We look for a crystal with a formation energy of −0.83 eV/atom, allowing 0.02 eV/atom, among 11 crystals that contain niobium. One candidate at a time is calculated with rev-vdW-DF2 in VASP. Earlier calculations give the mean nearest-neighbour distance for every candidate, as listed below.

| candidate | structure | mean nearest-neighbour distance (Å) |
|---|---|---|
| Nb4Te2Se3S3 | P3m1 | 2.585 |
| Nb2TeSe2S | P3m1 | 2.597 |
| NbW3SeS7 | Cm | 2.429 |
| NbSnS4 | P-6m2 | 2.549 |
| NbRuSe4 | P-6m2 | 2.553 |
| HfNbMoSe6 | P3m1 | 2.612 |
| Nb4TeSe4S3 | P3m1 | 2.569 |
| NbSn3SeS7 | P3m1 | 2.576 |
| NbVTe2Se2 | P-6m2 | 2.654 |
| NbW3S8 | Pmm2 | 2.422 |
| NbSbSe4 | C2/m | 2.614 |

For crystals that contain niobium, previous results suggest a simple guide: where the mean nearest-neighbour distance is larger, the formation energy is mostly higher as well. The candidates are picked with this in mind.

First calculated is Nb4Te2Se3S3, and the result is −0.86 eV/atom. The result falls short, and the next choice is Nb2TeSe2S, whose mean nearest-neighbour distance of 2.597 Å is larger. It yields −0.83 eV/atom. The search ends with this crystal, after two runs.